For TiAl3O6 (R3), we seek the biaxial strain in the (0001) plane at which the density comes to 4.003 g/cm³ within 0.008 g/cm³, using rev-vdW-DF2 calculations in VASP. Calculations are available only at 0, +0.75, +1.5 and +2.25 %, so the answer must be chosen from these settings.

A first calculation at 0 % yields 4.067 g/cm³. The value so far is too high. Since stretching a crystal usually lowers its density, the next run uses +1.5 %, which gives 3.986 g/cm³. The target lies between the results at 0 % and +1.5 %, so the next run is at +0.75 %, between them. It gives 4.026 g/cm³. With 4.003 g/cm³ lying between the results for the adjacent settings +0.75 % and +1.5 %, and neither result within the tolerance, no setting qualifies. The result for +1.5 %, 3.986 g/cm³, is the closest. Linear interpolation suggests about +1.18 % as the setting that would reach the target.

The table below lists all runs described above, in the order in which they were performed.

| strain (%) | density (g/cm³) |
|---|---|
| 0 | 4.067 |
| 1.5 | 3.986 |
| 0.75 | 4.026 |